Which of the 15 crystals that contain vanadium reaches an elastic constant C11 of 350 GPa, within 10 GPa? We answer this by calculating candidates one at a time with r2SCAN in the unnamed plane-wave code.

Below are the values of formation energy for all candidates, as obtained in earlier calculations.

```
candidate	formation energy (eV/atom)
HfNbV2N4 (P-6m2)	-1.297
HfNb2VN4 (P-6m2)	-1.357
ZrVN (P4/nmm)	-1.362
Ti2VCN2 (I4/mmm)	-1.487
V2FeW (Heusler)	0.028
VMoC (I-4m2)	-0.258
ZrVWC2 (R3m)	-0.468
HfV3N4 (P4/mmm)	-1.276
V2AlFe3 (P4/mmm)	-0.135
VCoSi (half-Heusler)	-0.543
TaNbV2C4 (P4/mmm)	-0.592
V3Si (Pm-3n)	-0.508
TiV2MoN4 (P3m1)	-1.157
TaVW2 (P4/mmm)	-0.033
Ta3VN4 (P-6m2)	-1.299
```

Within crystals that contain vanadium, earlier results link a higher formation energy to a lower elastic constant C11 in most cases. This relation shapes the choice of candidates. Our first calculation was for HfNb2VN4. Its elastic constant C11 is 581 GPa. That is too high, so the next candidate should have a higher formation energy. We chose VMoC, whose formation energy is -0.258 eV/atom, and it gives 538 GPa. The result is above the target, which points to a crystal with a higher formation energy. Next is TaVW2 (-0.033 eV/atom), giving 341 GPa. The result lies close enough to 350 GPa, which makes this crystal the one we wanted. The search ended after three runs.